Mg2SeS (P-4m2): uniaxial stress as controlled by strain along [001] under uniaxial stress

Using PBEsol in the unnamed plane-wave code, the strain along [001] under uniaxial stress was adjusted from run to run to bring the uniaxial stress of Mg2SeS (P-4m2) to 0.198 GPa, within 0.040 GPa. The available settings are limited to -1.6, -0.8, +0.8 and +1.6 %.

The first run, at −0.8 %, gives −0.189 GPa. The value so far is too low. Since more stretching needs more tensile stress, the next run used +0.8 %, which gave 0.206 GPa. The result falls within the tolerance, which completes the search.